### A search by effective hole mass among crystals that contain zinc

Target: an effective hole mass of 2.281 mₑ, within 0.090 mₑ. Candidates: 16 crystals that contain zinc. Method: PBE in the unnamed code, one calculation at a time.

Earlier calculations give the band gap of each candidate:

| candidate | band gap (eV) |
|---|---|
| Zn6Te2SeS3 (P31m) | 0.7 |
| CaZn3O4 (Pm) | 1.3 |
| Zn4SiGeSn2O12 (R3) | 1.5 |
| TiZnO3 (Pna2_1) | 2.8 |
| Zn3Be2Te3Se2 (R3m) | 0.8 |
| Mg4Zn3O7 (C2/m) | 2.1 |
| Ca2Zn3Te3Se2 (R3m) | 0.6 |
| MgZn2SeS2 (P3m1) | 1.7 |
| ZnRh2O4 (spinel) | 0.9 |
| MgZn2Sn3O6 (P3m1) | 0.8 |
| HfZnFe2O6 (R3) | 0.8 |
| ZnCd4S5 (Imm2) | 1.1 |
| Zn3Cd2PbSe6 (Cm) | 1.2 |
| Zn4Cd2Se3S3 (Cm) | 1.0 |
| MgZn2Cd3Se2S4 (P3m1) | 1.3 |
| NbVZnCdO7 (P1) | 2.9 |

Among crystals that contain zinc, earlier results link the two properties. When the band gap is larger, the effective hole mass is mostly larger. The choice follows this.

First candidate: CaZn3O4, giving 0.764 mₑ. Too low. Next comes a crystal with a larger band gap, TiZnO3 (2.8 eV). Result: 2.323 mₑ. The result is within the tolerance. The search ends with this crystal.